**Matching a target ionisation energy within films with (11-20) faces**

Among 12 films with (11-20) faces, we searched for one with an ionisation energy of 5.547 eV, within 0.050 eV, calculating the ionisation energy with PBEsol in GPAW 26.7.0 for one candidate at a time.

The following table lists the candidates together with their band gap, taken from earlier calculations.

| candidate | crystal structure | film | band gap (eV) |
|---|---|---|---|
| AlGa2As3(11-20) | P3m1 | 4.0 Å | 1.6 |
| MnZnSe2(11-20) | P3m1 | 4.0 Å | 0.9 |
| GaBAs2(11-20) | R3m | 7.4 Å | 0.6 |
| GeTe(11-20) | R3m | 12.5 Å | 0.5 |
| Zn4Te2SeS(11-20) | P3m1 | 4.1 Å | 2.8 |
| SrCaO2(11-20) | P-6m2 | 3.4 Å | 0.8 |
| Zn2TeS(11-20) | R3m | 6.1 Å | 1.7 |
| AlInP2(11-20) | P3m1 | 4.0 Å | 2.0 |
| AlTlAsP(11-20) | P3m1 | 10.3 Å | 0.6 |
| KBrF6(11-20) | R-3 | 7.6 Å | 3.9 |
| Sn2TeSe(11-20) | R-3m | 8.7 Å | 0.5 |
| Hg2TeS(11-20) | P3m1 | 8.8 Å | 0.9 |

Earlier results for films with (11-20) faces showed that those with a larger band gap mostly had a higher ionisation energy. This trend guided the choice of candidates.

1. The search started with Sn2TeSe(11-20) and obtained 4.529 eV.
2. Since the value fell short of the target, the next candidate was chosen with a larger band gap. The calculation for MnZnSe2(11-20) (0.9 eV) yielded 5.187 eV.
3. The result fell short of the target, so a candidate with a larger band gap was calculated next. For AlGa2As3(11-20), with 1.6 eV, the result was 5.391 eV.
4. The last two results, joined by a straight line, pointed to a band gap of about 2.1 eV. Among those left, AlInP2(11-20) was closest at 2.0 eV, and it gave 5.791 eV.
5. A straight line through the last two results placed the target at a band gap of about 1.8 eV. Of the remaining candidates, Zn2TeS(11-20) came closest, with 1.7 eV, and gave 5.523 eV.

This crystal was accordingly the one sought, and no further candidates were examined after five runs.